### Target maximum zone-centre phonon frequency without LO shift within a set of crystals with the antifluorite structure

Which of 10 crystals with the antifluorite structure has a maximum zone-centre phonon frequency without LO shift of 109.5 cm⁻¹, within 9.0 cm⁻¹? To answer this, candidates are calculated one after another using PET-OMat-S in UPET. The search is guided by the mean atomic mass, which is already known for all candidates:

\begin{tabular}{lr}
\hline
candidate & mean atomic mass (u) \\
\hline
In2Pt & 141.6 \\
Al2Ru & 51.7 \\
Ir2P & 138.5 \\
Cu2C & 46.4 \\
Fe2Ni & 56.8 \\
Mg2C & 20.2 \\
Pd2Si & 80.3 \\
Cd2Pb & 144.0 \\
Ag2Pb & 141.0 \\
Ga2Pt & 111.5 \\
\hline
\end{tabular}

Earlier results for crystals with the antifluorite structure show that those with a higher mean atomic mass mostly have a lower maximum zone-centre phonon frequency without LO shift, and this guides the choice of candidates.

1. Starting with Fe2Ni gives a maximum zone-centre phonon frequency without LO shift of 259.0 cm⁻¹.
2. The result lies above the target. The next choice, Ga2Pt, has a higher mean atomic mass of 111.5 u and gives 150.7 cm⁻¹.
3. Drawing a straight line through the two latest results gives a mean atomic mass of about 132.3 u. Ir2P, with 138.5 u, is the nearest of those remaining and gives 303.2 cm⁻¹.
4. The rule of thumb fails for Ir2P, whose result lies further from the target, so the mean atomic mass cannot be all that matters. The search continues from here. With the value above the target, a candidate with a higher mean atomic mass is needed, and Cd2Pb (144.0 u) gives 59.7 cm⁻¹.
5. Since the result is below the target, Ag2Pb is chosen next for its lower mean atomic mass of 141.0 u. Its result is 111.0 cm⁻¹.

This is the crystal that was sought, and the search ends here.